At what biaxial strain in the (0001) plane does the density of Mo6PbS8 (R-3) come to 6.090 g/cm³, within 0.020 g/cm³? Calculations with PBEsol in VASP 6.6.1 will settle this. The calculations are limited to a fixed set of settings, namely -1.2, 0, +1.2 and +2.4 %, and no values in between are available.

Starting at -1.2 %, we find 6.438 g/cm³. The value so far is too high. Since stretching a crystal usually lowers its density, the next setting should lie on the side this indicates, and so we take +1.2 %, which gives 6.211 g/cm³. A straight line through the last two runs reaches the target at about +2.5 %. The nearest available setting is +2.4 %, and it gives 6.096 g/cm³. This is within the tolerance, and the search is complete after three runs.

For reference, all of these runs are collected here in the order they were carried out.

| strain (%) | density (g/cm³) |
|---|---|
| -1.2 | 6.438 |
| 1.2 | 6.211 |
| 2.4 | 6.096 |